**Candidates for a given band gap among crystals of space group R3m**

The question addressed is which of 10 crystals of space group R3m has a band gap of 0.710 eV, within 0.100 eV. The band gap is calculated one candidate at a time with HSE06+D3 in VASP 6.6.1. Known values of the mean atomic mass are available for every candidate, as listed here.

```
candidate  mean atomic mass (u)
WS2                        82.7
InBiSe3                   112.1
In8SeS7                    76.4
CuCN                       29.9
AuCN                       74.3
Sb2TeSe2                  105.8
AgCN                       44.6
Bi2Te3                    160.2
GaSe                       74.3
InBiS3                     84.0
```

Among crystals of space group R3m, a higher mean atomic mass has mostly been found together with a smaller band gap in earlier results. The choice of the next candidate is guided by this. A first calculation was made for InBiSe3, giving 1.319 eV. That is too high, so the next candidate should have a higher mean atomic mass: Bi2Te3, with a mean atomic mass of 160.2 u. It gives 0.710 eV. This is the crystal that was looked for, and no further candidates are examined. In total, two runs were required.